# Search of crystals of space group P3m1 for a wanted elastic constant C13

To find a crystal among 13 crystals of space group P3m1 with an elastic constant C13 of 80 GPa (within 6 GPa), I calculated candidates one at a time using SevenNet-l3i5 in SevenNet. Earlier calculations give the volume per atom of every candidate, listed below.

\begin{tabular}{lr}
\hline
candidate & volume per atom (Å³) \\
\hline
TaMoAsC & 13.8 \\
ZrHfCO & 12.8 \\
Ti2NbCN2 & 10.3 \\
LiSbTeSe & 26.2 \\
Mo2GeSn & 20.7 \\
Ta3VCN3 & 10.5 \\
MgZn3Se4 & 24.5 \\
CaZnCdO3 & 15.8 \\
Al2InSb3 & 32.3 \\
NaLiAl2S4 & 22.3 \\
Ta2CrWP4 & 14.9 \\
CoNiSbAs & 15.9 \\
InAuPdSn & 22.1 \\
\hline
\end{tabular}

Earlier results for crystals of space group P3m1 show that those with a larger volume per atom mostly have a lower elastic constant C13, which helps guide the choice.

First up is CoNiSbAs, which gives 103 GPa. To bring the value down, Mo2GeSn is next, as its volume per atom is larger (20.7 Å³). The result is 79 GPa. It falls within the tolerance, so the crystal has been found.